The effective electron mass of crystals that contain indium and the search for a target value

Goal: an effective electron mass of 0.294 mₑ ± 0.007 mₑ among 9 crystals that contain indium. Candidates are calculated one by one (r2SCAN, VASP). Before these calculations, the structures were relaxed using r2SCAN+D3(BJ).

Earlier calculations give the minimum direct gap of each candidate:

| candidate | structure | minimum direct gap (eV) |
|---|---|---|
| GaInSeS | P6_3mc | 1.33 |
| Mg2In2Te2S3 | P-3m1 | 2.00 |
| GaInSeS | R3m | 1.12 |
| In2TeSe | P6_3mc | 0.58 |
| GaInTeSe | R3m | 0.93 |
| Mg2In2Te2Se3 | P-3m1 | 1.86 |
| GaIn2Se3 | P1 | 0.99 |
| In6Se5S | Cm | 0.89 |
| GaIn3Te2S2 | P3m1 | 0.88 |

In earlier results for crystals that contain indium, minimum direct gaps and effective electron masses mostly rise together, a larger minimum direct gap going with a larger effective electron mass. This guides the choice. For GaIn3Te2S2, tried first, the effective electron mass comes out at 0.146 mₑ. Too low, hence Mg2In2Te2Se3, with minimum direct gap 1.86 eV, which is larger. It gives 0.293 mₑ. So this crystal is the one sought.